# Dependence of the density of TiAlIrRu (P4mm) on the strain along [110] under uniaxial stress and search for a target value

For TiAlIrRu (P4mm), the strain along [110] under uniaxial stress is sought at which a density of 10.68 g/cm³ is obtained, with a tolerance of 0.01 g/cm³. All runs were carried out with PBE in SIESTA. The settings accessible to the calculations are restricted to -1, 0, +1 and +2 %.

Starting at +1 %, the calculation yields 10.63 g/cm³.

Because stretching a crystal usually lowers its density, and the current value is too low, the search was moved to 0 %. There, 10.68 g/cm³ was obtained. This is within the tolerance of the target, 10.68 g/cm³, and the search was ended after two runs.